At which biaxial strain in the (110) plane does the maximum zone-centre phonon frequency without LO shift of MoSi2 (I4/mmm) reach 403 cm⁻¹ within 1 cm⁻¹? Determined by calculations with MACE-MPA-0 in MACE 0.3.16. Runs are possible only at -1.5, -0.75, 0, +0.75 and +1.5 %.

The first run, at 0 %, gives 387 cm⁻¹.
Too low. One run does not show which way to go, so a second run at -1.5 %: 403 cm⁻¹.
That matches 403 cm⁻¹ within tolerance, and the search stops here, after two runs.